Here the candidates are 12 crystals that contain tin, and the target is a mean nearest-neighbour distance of 1.9885 Å within 0.0300 Å. We compute it with PET-OMat-S in UPET for one crystal at a time.

The following table gives the known mean atomic mass of each candidate.

<table>
<tr><th>candidate</th><th>mean atomic mass (u)</th></tr>
<tr><td>WSnC2 (P3m1)</td><td>81.64</td></tr>
<tr><td>Ti3Sn2Sb2 (C2/m)</td><td>89.22</td></tr>
<tr><td>ZnCu2SnTe3S (P1)</td><td>90.76</td></tr>
<tr><td>CdGe2SnP4 (I-4)</td><td>62.53</td></tr>
<tr><td>SiSn3C4 (P3m1)</td><td>54.03</td></tr>
<tr><td>Si5Ge6Sn (Pmm2)</td><td>57.91</td></tr>
<tr><td>K2SnBiAsS6 (P3)</td><td>61.20</td></tr>
<tr><td>LaCeCu2Sn2 (P-6m2)</td><td>107.26</td></tr>
<tr><td>ZnSnP2 (P-4m2)</td><td>61.51</td></tr>
<tr><td>Ni2CuSn (P3m1)</td><td>74.91</td></tr>
<tr><td>CuAu3Sn4 (P2/m)</td><td>141.16</td></tr>
<tr><td>Si5Sn2Pb (Pm)</td><td>73.13</td></tr>
</table>

In earlier work on crystals that contain tin, crystals with a higher mean atomic mass mostly had a larger mean nearest-neighbour distance. We rely on this trend, within crystals that contain tin, to pick the next candidate.

The first calculation, for ZnSnP2, gives 2.4346 Å. The value exceeds the target. Next is SiSn3C4, with a lower mean atomic mass, namely 54.03 u. The calculation gives 2.0036 Å. The search ends here, since this is the crystal we wanted.